At which biaxial strain in the (001) plane does the density of TaNbMo2O8 (Cmm2) reach 7.559 g/cm³, within 0.010 g/cm³? I answer this with LDA calculations in VASP 6.6.1. Available settings: -4.5, -3, -1.5 and 0 %. Calculations at other settings are not possible.

I start at 0 % and obtain 7.405 g/cm³.
My current result is too low, and stretching a crystal usually lowers its density. I therefore chose -3 % and obtained 7.558 g/cm³.
This meets the target within the tolerance, which ends the search after two runs.